The question is which of 11 tin-doped crystals has a substitution energy of 4.948 eV, within 0.200 eV. I calculated the substitution energy for one candidate at a time, with r2SCAN+D3(BJ)-ATM in the unnamed plane-wave code.

I looked up the distance to the site's neighbours for each candidate in earlier calculations. The table below lists them.

| candidate | crystal structure | defect | mean distance to neighbours (Å) |
|---|---|---|---|
| Ga2CuAsSe2 | I-4m2 | Sn-doped, cell of 54 atoms | 2.5136 |
| Hf4CN2 | I-4m2 | Sn-doped, cell of 35 atoms | 2.4525 |
| Al4Se3S | P3m1 | Sn-doped, cell of 32 atoms | 2.5848 |
| RuP3 | P-1 | Sn-doped, cell of 48 atoms | 2.4427 |
| ZrO2 | P4_2/nmc | Sn-doped, cell of 48 atoms | 2.0142 |
| Mg2TaN3 | C2/m | Sn-doped, cell of 36 atoms | 2.1789 |
| Al5In2As4P3 | R3m | Sn-doped, cell of 42 atoms | 2.6302 |
| VCu3S4 | P-43m | Sn-doped, cell of 32 atoms | 2.4188 |
| SrSiO3 | cubic perovskite | Sn-doped, cell of 40 atoms | 1.9948 |
| ZnS | P6_3mc | Sn-doped, cell of 32 atoms | 2.5553 |
| InSe | R3m | Sn-doped, cell of 28 atoms | 2.7812 |

For tin-doped crystals, earlier results link the two properties in opposite directions. Those with a larger distance to the site's neighbours mostly have a lower substitution energy. I picked candidates on that basis.

1. Sn-doped ZrO2 came first. Its substitution energy is 6.015 eV.
2. That is too high. So the next candidate has a larger distance to the site's neighbours: Sn-doped Mg2TaN3, at 2.1789 Å. It gives 5.917 eV.
3. The value is too high. Next came Sn-doped VCu3S4, with a larger distance to the site's neighbours of 2.4188 Å. That gives 4.770 eV.

That matches the target of 4.948 eV. The search ends with this crystal, after three runs.